Finding a target band gap among films with (100) faces

PBE calculations in VASP 6.6.1 are used to find, among 10 films with (100) faces, one with a band gap of 1.95 eV. A result within 0.10 eV counts as a match. Candidates are calculated one by one. The table lists the mean nearest-neighbour distance of each candidate, taken from earlier calculations.

| candidate | crystal structure | film | mean nearest-neighbour distance (Å) |
|---|---|---|---|
| AlGaWO6(100) | P-42_1m | 4.6 Å | 1.8095 |
| ZnHg2Te2Se(100) | I-4m2 | 6.7 Å | 2.6738 |
| ZrTiO4(100) | I-4m2 | 5.9 Å | 1.9079 |
| ScGaO3(100) | C2/m | 6.3 Å | 1.9006 |
| LiAgF2(100) | Pmn2_1 | 9.4 Å | 1.9552 |
| Ti2TeO3(100) | – | 9 Å, Te at the surface | 2.0481 |
| HfPtGe2(100) | Pmn2_1 | 5.8 Å | 2.6107 |
| TiNiSi2(100) | Pmn2_1 | 9.5 Å | 2.4064 |
| AuPd(100) | P4/nmm | 4.3 Å | 2.7452 |
| CsLiTeO4(100) | I-4 | 9.1 Å | 2.0201 |

Within films with (100) faces, the band gap is mostly smaller where the mean nearest-neighbour distance is larger. Earlier results show this trend. It guides which candidate comes next.

1. First candidate: ScGaO3(100), with a band gap of 3.53 eV.
2. Above the target. The search turns to HfPtGe2(100), whose mean nearest-neighbour distance is 2.6107 Å, a larger value. Its result is 0.00 eV.
3. The result is below the target. The next candidate should have a smaller mean nearest-neighbour distance. Ti2TeO3(100), at 2.0481 Å, gives 0.00 eV.
4. Below the target. The search turns to ZrTiO4(100), whose mean nearest-neighbour distance is 1.9079 Å, a smaller value. Its result is 2.57 eV.
5. Linear estimate from the last two results: mean nearest-neighbour distance of about 1.9417 Å. Nearest remaining candidate: LiAgF2(100), at 1.9552 Å. Result: 1.19 eV.

Search closed without a match after five runs. The results so far and the search rule put the wanted mean nearest-neighbour distance between 1.9079 Å and 1.9552 Å. No untried candidate has a mean nearest-neighbour distance in that interval. The closest result was that of ZrTiO4(100), at 2.57 eV.